This search asks which of 13 crystals that contain magnesium has a shear modulus of 24.1 GPa, within 2.0 GPa. We calculate the shear modulus with PET-OMat-S in UPET, one candidate at a time. The table below shows the volume per atom of each candidate, as found in earlier calculations.

| candidate | volume per atom (Å³) |
|---|---|
| Mg4Si3GeN8 (P1) | 11.148 |
| Mg2GaCuSe4 (I-42m) | 24.692 |
| MgTiO3 (R3c) | 10.522 |
| Mg2AsBr (R3m) | 29.927 |
| KMgSb (P4/nmm) | 32.623 |
| Mg2CdCuO4 (Pm) | 13.233 |
| MgZnGeSnN4 (P1) | 13.021 |
| Li2Mg4NiPt (R-3m) | 16.216 |
| Mg2TiO4 (spinel) | 10.848 |
| Mg3HgTe2Se2 (Pmmm) | 24.971 |
| MgZn3Te2SeS (Pm) | 26.487 |
| Mg5Te4S (R3m) | 32.055 |
| LiMgHgPd (F-43m) | 17.399 |

For crystals that contain magnesium, earlier results link a larger volume per atom to a lower shear modulus in most cases, and the choice of the next candidate follows this trend.

1. For Mg2AsBr, the first candidate, the calculation yields 8.9 GPa.
2. The result falls short of the target. We pick MgZn3Te2SeS, with a smaller volume per atom of 26.487 Å³, and obtain 21.7 GPa.
3. A linear estimate through the last two results gives a volume per atom of about 25.842 Å³ for the target. Mg3HgTe2Se2, at 24.971 Å³, comes closest among those left and yields 17.7 GPa.
4. With Mg3HgTe2Se2, the value moves away from the target, which shows that the volume per atom is not the only factor at work. To raise the value, the next candidate is LiMgHgPd, with a smaller volume per atom of 17.399 Å³. It gives 14.3 GPa.
5. The result for LiMgHgPd moves away from the target, against the rule of thumb, so the volume per atom is not all that counts. To raise the value, the next candidate is Mg2CdCuO4, with a smaller volume per atom of 13.233 Å³. It gives 24.2 GPa.

That matches the target of 24.1 GPa within the tolerance, and the search ends after five runs.